This run series determines the pressure at which the change in volume per atom of Mg2Sn (antifluorite) reaches −8.878 %, within 0.400 %. Each run is a PET-OMat-S calculation in UPET 0.3.1. Calculations are restricted to the settings 1.5, 3, 4.5 and 6 GPa.

At 6 GPa, the first run gives −10.777 %.

An extreme setting was used first. Its result is too low. This leaves the settings on one side only. The workflow selects 3 GPa from them and obtains −6.059 %.

A linear estimate from the last two runs puts the target near 4.8 GPa. The closest setting that can be used is 4.5 GPa. It gives −8.774 %.

The target of −8.878 % is reached within the tolerance. The search stops after three runs.

The table that follows gives all runs in the sequence in which they were carried out.

| pressure (GPa) | change in volume (%) |
|---|---|
| 6 | −10.777 |
| 3 | −6.059 |
| 4.5 | −8.774 |